Tuning the density of AlBAsN (R3m) by biaxial strain in the (10-10) plane

We search for the biaxial strain in the (10-10) plane at which the density of AlBAsN (R3m) reaches 4.40 g/cm³ within 0.01 g/cm³, computing each run with PBEsol in GPAW. We restrict the calculations to the settings -2.25, -1.5, -0.75 and 0 %, since the setup admits no others.

We start at 0 % and obtain 4.24 g/cm³.
So far the value is too low. We know that stretching a crystal usually lowers its density. The next run therefore uses -1.5 % and returns 4.34 g/cm³.
From a linear estimate through the last two points, the target lies at about -2.40 %. At the nearest setting, -2.25 %, we find 4.40 g/cm³.
That meets the tolerance, so no further run is needed.